This workflow looks for the biaxial strain in the (0001) plane that brings the mean nearest-neighbour distance of Ni4Pt (R-3m) to 2.507 Å, allowing a deviation of 0.001 Å, and answers the question with PBE calculations in the unnamed plane-wave code. Runs are possible only at the following settings: -2, -1, 0, +1 and +2 %.

The initial run is made at 0 % and returns 2.499 Å.

The value obtained so far is too low. Because stretching a crystal usually moves its atoms apart, the search moves to +2 %, which gives 2.507 Å. The result is within the tolerance, so the workflow accepts it and stops the search.